We want to find the strain along [010] under uniaxial stress at which the transverse strain of Al2Ru (Fddd) reaches -0.271 %, within 0.030 %. We answer this with calculations using LDA in the unnamed plane-wave code. The runs are limited to -1.5, -0.75, +0.75 and +1.5 %.

We start at -1.5 %. The result is 0.262 %. The value so far is too high. We know that a crystal that is stretched in one direction usually shrinks across it. So the next run used -0.75 %. It gave 0.130 %.

The last two runs give a linear estimate of about +1.53 %. The nearest available setting is +1.5 %. It gives -0.256 %. This is within the tolerance of the target, so the search ends.